### Which pressure gives Re (hcp) the Fermi velocity we want?

For Re (hcp), the aim is a Fermi velocity of 5.56 ×10⁵ m/s, within 0.01 ×10⁵ m/s. The question is what pressure gets there, and TPSS calculations in Quantum ESPRESSO 7.5 answer it. Structural relaxation was done beforehand, with r2SCAN. Here the choice is restricted: a run can be set up at 0, 2.5, 5 and 10 GPa, but nowhere else.

Starting at 0 GPa, the calculation gives 5.47 ×10⁵ m/s. With the first run at a limit of the range and its value too low, the remaining candidates all lie on one side. Trying 5 GPa next gives 5.56 ×10⁵ m/s. That is within the tolerance, so the search ends after two runs.